Strain along [100] under uniaxial stress as a handle on the density of Sn2Sb2Se5 (Cm)

For Sn2Sb2Se5 (Cm), the task is to tune the strain along [100] under uniaxial stress until the density is 5.533 g/cm³ to within 0.005 g/cm³. The calculations were done with PBE in VASP 6.6.1. We can only run at -3, -2, -1 and 0 %, which means the closest match among those is the best we can report.

The first setting tried is 0 %, which gives 5.496 g/cm³.
The value so far is too low. Since stretching a crystal usually lowers its density, the next setting to try is -1 %, which gave 5.530 g/cm³.
That's within the tolerance, so the search is done.